**Finding a crystal with the wanted ionisation energy among sheets that contain titanium**

The question is which of 13 sheets that contain titanium has an ionisation energy of 6.926 eV, within 0.060 eV. I calculated candidates one at a time using PBE+D3(BJ) in VASP.

The table below gives the band gap of each candidate, taken from earlier calculations.

| candidate | form | band gap (eV) |
|---|---|---|
| HfTiS4 | 3 layers | 0.3 |
| TiPbI3Cl3 | single layer | 1.2 |
| TiBrN | single layer | 0.6 |
| TiS2 | 3 layers | 0.0 |
| TiNiCl6 | 2 layers | 1.3 |
| TiSnSe4 | 2 layers | 0.0 |
| TiPtSnSe6 | 3 layers | 0.5 |
| TiPbBr6 | single layer | 1.5 |
| TiSnS4 | single layer | 0.0 |
| TiSn4S10 | 2 layers | 0.6 |
| Hf2TiS6 | single layer | 0.6 |
| TiSnF8 | 2 layers | 3.7 |
| Ti2CO2 | 3 layers | 0.9 |

Among sheets that contain titanium, a larger band gap has mostly gone with a higher ionisation energy in earlier results, so I let that guide which candidate to try.

1. The first candidate is TiBrN, and its ionisation energy comes out as 6.228 eV.
2. Too low. I moved to TiNiCl6, whose band gap is larger at 1.3 eV, and got 6.941 eV.

Done: TiNiCl6 gives 6.941 eV, which is within tolerance, after two runs in total.